Finding the biaxial strain in the (001) plane that gives MnGa (P4/mmm) a chosen net spin moment per atom

Our task is to find the biaxial strain in the (001) plane for which the net spin moment per atom of MnGa (P4/mmm) comes to 1.443 μB, allowing a deviation of 0.006 μB. The calculations are done with LAK in VASP. The structures themselves come from an earlier relaxation with PBEsol, not from the method used for the properties. The calculations can only be run at the following settings: 0, +0.5, +1 and +1.5 %.

A first run at 0 % returns 1.424 μB. We started at the edge of the range of settings. That result was too low, which left only the settings on one side as candidates. Of these, +0.5 % came next, with a result of 1.445 μB. This result meets the target within the tolerance, so we stopped the search at this point. To reach 1.443 μB exactly, one would need about +0.452 %, as interpolation between the runs shows.